This search looked for a crystal among 14 crystals that contain iron whose density of states near the Fermi level was 0.88 states/eV per atom to within 0.03 states/eV per atom. Each candidate was calculated separately with PBE in Quantum ESPRESSO. The candidates and their known mean atomic mass were as follows.

```
candidate  structure  mean atomic mass (u)
FeCo2Se4        C2/m                  69.9
KScFe2O4      P4/mmm                  32.5
FeNi3           R-3m                  58.0
FeRuBi2O6         R3                  67.1
Fe5Co3Pt2       R-3m                  84.6
AlFeBi2O6     P4/mmm                  59.7
FeCo3           Pmm2                  58.2
La2FeCoO6     P4/mmm                  48.9
Sc3FeC4         Immm                  29.8
Fe5Pt           Cmmm                  79.1
Fe2CoNi           Cm                  57.3
YHfFe2Co2       Imm2                  82.8
In2Fe3          R-3m                  79.4
FeNiSi2O6        R-3                  26.7
```

For crystals that contain iron, earlier results indicated that density of states near the Fermi level mostly rose with mean atomic mass, with a higher mean atomic mass giving a higher density of states near the Fermi level. Candidates were chosen accordingly.

For the first candidate, Sc3FeC4, the calculated density of states near the Fermi level was 0.38 states/eV per atom.

The result was below the target, so the next candidate had a higher mean atomic mass. This was AlFeBi2O6 (59.7 u), which gave 0.33 states/eV per atom.

AlFeBi2O6 went against the expected trend, moving the result away from the target. Since mean atomic mass did not account for this alone, the search continued. Since the last result fell short of the target, Fe5Co3Pt2 was tried next, as its mean atomic mass of 84.6 u was higher. It gave 1.17 states/eV per atom.

The last two results, joined by a straight line, suggested a mean atomic mass of about 76.0 u. The next run was therefore for Fe5Pt, at 79.1 u, and gave 0.58 states/eV per atom.

A straight line through the last two results gave about 81.9 u for the mean atomic mass at the target. The candidate left closest to this was YHfFe2Co2, at 82.8 u, and it gave 0.90 states/eV per atom.

Its result lay close enough to the target of 0.88 states/eV per atom, so this was the crystal that was looked for.